This section asks what biaxial strain in the (100) plane brings the volume per atom of TiTa (P4/nmm) to 17.76 Å³. A tolerance of 0.03 Å³ applies, and the calculations use BEEF-vdW in VASP 6.6.1. Calculations are available only at -3, -1.5, 0, +1.5 and +3 %.

The search begins at +3 %, which yields 18.12 Å³. The value so far is too high. It is known that stretching a crystal usually gives it more volume. The next run therefore uses 0 %, which gives 17.78 Å³. With this value the target is reached within the tolerance. The search is complete.